At what share of As replaced by N does the lattice parameter b of GaIn5As6 (Cm) reach 12.9807 Å, within 0.1000 Å? Calculations with MACE-MPA-0 in MACE 0.3.16 are used to answer this. The available runs are limited to the settings 0, 33.3, 66.7, 83.3 and 100 %.

The search begins at 33.3 %, which gives 12.0628 Å. The result lies below the target. To learn which way to go, a second calculation is made at 83.3 %, giving 10.8431 Å. The previous step led away from the target. Reversing direction, a run at 0 % yields 12.9981 Å. The result meets the target within the tolerance, and the search stops here, after three runs.